Which of 9 crystals of space group P-43m that contain sulfur has a mean nearest-neighbour distance of 2.3789 Å, within 0.0080 Å? To find out, I calculated the mean nearest-neighbour distance of the candidates one at a time with PET-MAD-S 1.6+D3(BJ) in UPET 0.3.1.

The known values of mean atomic mass for the candidates are these:

```
candidate  mean atomic mass (u)
Cd4SeS3                      78
Hg4Se3S                     134
NbAg3S4                      68
ZnCd3S4                      66
Cd4TeS3                      84
Li3NbS4                      30
Zn4TeS3                      61
Cd4Se3S                      90
Zn4Te3S                      85
```

To choose the next candidate, I relied on earlier results for crystals of space group P-43m that contain sulfur: those with a higher mean atomic mass mostly show a larger mean nearest-neighbour distance. I began with NbAg3S4, whose mean nearest-neighbour distance came out as 2.4069 Å. As the value was too high, I moved to Zn4TeS3, whose mean atomic mass of 61 u is lower. It gave 2.3813 Å. This is the crystal I was looking for, so the search ends here.